Tuning the mean nearest-neighbour distance of TaSbO5 (I4mm) by pressure

To find the pressure at which TaSbO5 (I4mm) had a mean nearest-neighbour distance of 1.883 Å, within 0.003 Å, a series of PBEsol calculations was run in VASP 6.6.1. The calculations were restricted to the settings 0, 5, 10 and 20 GPa, and no other values were accessible.

At 0 GPa, the first run gave 1.902 Å. Because pressure usually brings the atoms closer together, and the value obtained so far was too high, the appropriate next setting was 10 GPa. It gave 1.862 Å. A straight line through the last two runs reached the target at about 4.7 GPa. The nearest available setting was 5 GPa, which gave 1.881 Å. This was within the tolerance, and the search ended there.